### Screening crystals of space group C2/m that contain sulfur for a chosen minimum direct gap

Among 13 crystals of space group C2/m that contain sulfur, I searched for one with a minimum direct gap within 0.1 eV of 0.7 eV, calculating the candidates one at a time with PBEsol in GPAW. The following table shows, for every candidate, the formation energy known from earlier calculations.

```
candidate	formation energy (eV/atom)
Sr2TaAlS6	-1.4358
Pb4TeSe2S	-0.4789
Ba3V4Pb3S16	-0.9855
Pb6Te3Se2S	-0.4405
Na6LiAuS4	-0.9856
Cs2SiS4	-1.0368
Ba3Pb3P4S16	-0.8343
Ba3Ta4Pb3S16	-1.0650
Na6LiAgS4	-0.9704
AlInS3	-0.8024
CdPb5S6	-0.5431
Na6LiCuS4	-0.9697
Sr2PtSO6	-1.7363
```

I relied on a trend seen in earlier results for crystals of space group C2/m that contain sulfur: where the formation energy is higher, the minimum direct gap mostly falls.

1. A first run for Ba3V4Pb3S16 gives 1.0 eV.
2. Since the result is too high, the next candidate has a higher formation energy. I chose Ba3Pb3P4S16 (-0.8343 eV/atom), which gives 1.7 eV.
3. Here the result for Ba3Pb3P4S16 went against the rule of thumb, away from the target. Since the formation energy does not settle it, the search continues. Since the result is too high, the next candidate has a higher formation energy. I chose Pb6Te3Se2S (-0.4405 eV/atom), which gives 0.4 eV.
4. The linear estimate from the last two results is a formation energy of about -0.5314 eV/atom. Among the remaining crystals, CdPb5S6 with -0.5431 eV/atom is nearest, and its result is 0.7 eV.

This crystal meets the target of 0.7 eV, and I ended the search here.